At which share of Mo replaced by Ag does the lattice parameter a of MoP2 (Cmc2_1) come to 3.1299 Å, within a tolerance of 0.0030 Å? This is established through calculations with HSE06 using the unnamed plane-wave code. The set of permitted settings comprises 0, 8.33, 12.5 and 25 % and nothing beyond these.

The first run, at 8.33 %, gives 3.1374 Å.

As the value is too high and the direction of change is not yet known, a second run at 0 % is performed, with a result of 3.1291 Å.

The result is therefore close enough to the target of 3.1299 Å, and the search ends after two runs.

An interpolation between the runs indicates that exactly 3.1299 Å corresponds to about 0.80 %.